### Which biaxial strain in the (001) plane brings Si3Ge4Sn (Amm2) to the desired maximum zone-centre phonon frequency without LO shift

Using PBE in VASP 6.6.1, I searched for the biaxial strain in the (001) plane at which the maximum zone-centre phonon frequency without LO shift of Si3Ge4Sn (Amm2) equals 391 cm⁻¹, within a tolerance of 1 cm⁻¹. Only the settings -3, -2, -1 and 0 % can be run, and no values in between.

A first run at -1 % gave a value of 386 cm⁻¹. Since the value was too low and the direction was not yet known, I made a second run at 0 %, obtaining 379 cm⁻¹. On a straight line through the two latest runs, the target falls at about -1.7 %. The run at -2 %, the closest available, gave 392 cm⁻¹. With this result the target is met within the tolerance, after three runs.